### The lattice parameter c of NbN (NiAs type) as a function of pressure

We seek the pressure that brings the lattice parameter c of NbN (NiAs type) to 5.396 Å. The tolerance is 0.005 Å. Calculations use PBEsol in GPAW 26.7.0. Calculations are available only at 0, 5, 10, 15 and 20 GPa.

The search begins at 5 GPa, with a result of 5.467 Å. The current result is too high. It is known that pressure usually shortens the lattice parameters. The search therefore moves to 15 GPa, which gives 5.421 Å. A linear estimate from the last two runs gives about 20.4 GPa. We run at 20 GPa, the closest setting, and obtain 5.399 Å. It matches the target of 5.396 Å within the tolerance. No further runs are needed.